## Mean nearest-neighbour distance of Si5SnC6 (R3) versus strain along [0001] under uniaxial stress: search for a target value

The mean nearest-neighbour distance of Si5SnC6 (R3) should reach 1.8873 Å, within 0.0009 Å. The strain along [0001] under uniaxial stress needed for this is found by PET-OMAD-S calculations in UPET. The available settings are limited to -3, -2, -1 and 0 %.

The first run, at 0 %, gives 1.9058 Å. As the value is too high and stretching a crystal usually moves its atoms apart, the next run uses -2 %. The result is 1.8942 Å. A straight line through the last two runs reaches the target at about -3.2 %. The nearest available setting, -3 %, gives 1.8872 Å. At -3 %, with 1.8872 Å, the target is met. In total, three runs were needed.